### Finding the strain along [1-100] under uniaxial stress that gives ScInN2 (R-3m) the wanted static permittivity

The question here is at which strain along [1-100] under uniaxial stress the static permittivity of ScInN2 (R-3m) reaches 52, within 1. We answer it with PBE calculations in VASP 6.6.1. Runs can only be done at the following settings: -1.2, 0, +1.2 and +2.4 %.

Starting at 0 %, we get 49. The value is too low, but one run does not show the direction. We try +2.4 % next and get 58. Drawing a straight line through the last two results puts the target near +0.8 %. We run the closest setting, +1.2 %, and get 52. This is close enough to the target of 52, which ends the search after three runs.

Every run from the steps above, in order:

| strain (%) | static relative permittivity |
|---|---|
| 0 | 49 |
| 2.4 | 58 |
| 1.2 | 52 |